## Value of the biaxial strain in the (001) plane for a chosen volume per atom in CeO2 (fluorite)

The volume per atom of CeO2 (fluorite) should reach 14.032 Å³, within 0.040 Å³. The biaxial strain in the (001) plane needed for this is found from LAK calculations in VASP. Calculations are available only at the following settings: -2, -1, 0, +1 and +2 %.

A first run is made at 0 %. It gives 13.811 Å³. The value so far is too low. Since stretching a crystal usually gives it more volume, the next run uses +1 %, which gives 14.012 Å³. The value falls inside the tolerance around the target, 14.032 Å³, and the search ends.